Selecting from films that contain strontium by surface energy

Which of 10 films that contain strontium has a surface energy of 1.06 J/m², within 0.03 J/m²? We calculate the surface energy with PBEsol in Quantum ESPRESSO 7.5, one candidate at a time.

Each candidate already has a calculated mean nearest-neighbour distance. The values are these:

| candidate | crystal structure | film | mean nearest-neighbour distance (Å) |
|---|---|---|---|
| BaSrSi4(100) | I-4m2 | 4.5 Å | 2.5999 |
| CsSrBr3(100) | Pnma | 12.6 Å | 3.0662 |
| Sr2Bi(100) | I4/mmm | 5.0 Å | 3.3148 |
| Sr2CN2Cl2(100) | C2/m | 9.5 Å | 2.0301 |
| SrBrF(100) | P4/nmm | 8.4 Å | 2.6297 |
| BaSrZr2O6(100) | I-42m | 5.8 Å | 2.1010 |
| Sr2HfTiO6(100) | I4/m | 8.4 Å | 2.0378 |
| Sr2ZrTiO6(100) | I4/m | 5.6 Å | 2.0032 |
| SrCaTi2O6(100) | I-42m | 8.1 Å | 1.9800 |
| SrAuSi3(100) | I4mm | 6.6 Å | 2.6306 |

Earlier results for films that contain strontium show a trend: as the mean nearest-neighbour distance grows, the surface energy mostly falls. This trend steers the choice of the next candidate.

For Sr2ZrTiO6(100), the first candidate, the calculation gives 0.99 J/m². Since the value is too low, we choose SrCaTi2O6(100), whose mean nearest-neighbour distance is smaller at 1.9800 Å. Its result is 1.07 J/m². The value falls within the tolerance, which makes this the crystal the search looks for.